## Search over biaxial strain in the (001) plane for a chosen mean nearest-neighbour distance in Mg2CdGeS4 (Cm)

For Mg2CdGeS4 (Cm), the biaxial strain in the (001) plane giving a mean nearest-neighbour distance of 2.5507 Å within 0.0006 Å is sought by calculation (rev-vdW-DF2, VASP 6.6.1). Available settings for the runs: 0, +1, +2 and +3 %. No other values can be run.

Starting at +1 %, the result is 2.5607 Å. With the value too high and only one run so far, the next run is at +2 %. It gives 2.5579 Å. Still short of the target. Next run further on, at +3 %: 2.5507 Å. The target was 2.5507 Å, and this result is within tolerance. Done.